Among 11 crystals of space group P4/mmm, one with a transverse speed of sound within 0.090 km/s of 1.569 km/s is sought. Calculations with PET-MAD-S 1.6 in UPET 0.3.1 are run for one candidate at a time.

The mean atomic mass is already known for every candidate and is listed below.

| candidate | mean atomic mass (u) |
|---|---|
| Ti2TaMo3 | 94.09 |
| Pt5Rh | 179.72 |
| ZrInN2 | 58.51 |
| InH2F | 33.96 |
| NbCu2Pt | 103.77 |
| LaYSb2 | 117.83 |
| Ba2InSbO6 | 60.72 |
| Ti3Ru2W | 88.26 |
| YSc2N3 | 36.81 |
| InAuPd2 | 131.16 |
| Cs2ScAgCl6 | 63.13 |

Among crystals of space group P4/mmm, a higher mean atomic mass has mostly gone with a lower transverse speed of sound in earlier results, and the search uses this as a guide. First in line is InAuPd2, with a transverse speed of sound of 1.874 km/s. That is too high, so a crystal with a higher mean atomic mass comes next: Pt5Rh, with 179.72 u. It gives 1.555 km/s. Here the search is complete. This is the crystal that matches 1.569 km/s.